The density of Ag2Te (F-43m) is to be brought to 7.875 g/cm³ (tolerance 0.010 g/cm³) by varying the pressure. Each run uses PBE in GPAW. Only the following settings are open for runs: 0, 0.5, 1 and 2 GPa.

At 0 GPa the first run gives 7.804 g/cm³. Value too low at this point. Because pressure raises the density, the correction points toward 1 GPa. Run at 1 GPa: 7.932 g/cm³. A linear estimate gives about 0.55 GPa. Run at 0.5 GPa, nearest possible: 7.869 g/cm³. The target was 7.875 g/cm³, and this result is within tolerance. Done.